Among 9 crystals that contain iridium, a crystal is sought whose density equals 11.352 g/cm³ to within 0.200 g/cm³. Candidates are calculated one after the other with PBEsol in GPAW.

The table below lists the candidates together with their mean atomic masses, which are already known.

```
candidate     structure  mean atomic mass (u)
Ir3Sn2S2           R-3m                125.46
CoIr              P-3m1                125.58
TaCo2Ir          P4/mmm                122.76
Zr2Ir            I4/mcm                124.89
YIr           CsCl type                140.56
TiNbAl3IrRu4       Amm2                 81.82
Pd3Pt2IrGe3          Pm                124.39
Al2CoIr          I4/mmm                 76.28
PtIrSiGe             Pm                122.00
```

Among crystals that contain iridium, a higher mean atomic mass has mostly gone with a higher density in earlier results, and the search makes use of this.

Starting with Zr2Ir, the calculation gives a density of 10.589 g/cm³. As the value falls short of the target, the next candidate is chosen with a higher mean atomic mass. This is CoIr (125.58 u), which yields 16.653 g/cm³. This is too high, so a crystal with a lower mean atomic mass is taken next: Ir3Sn2S2, whose mean atomic mass is 125.46 u. It gives 11.746 g/cm³. After three runs, no crystal satisfying the criterion has been found. The results obtained and the rule that directed the search indicate a mean atomic mass in the range from 124.89 u to 125.46 u for the wanted crystal. No candidate that has not yet been tried lies in this range. The nearest value recorded is 11.746 g/cm³, for Ir3Sn2S2.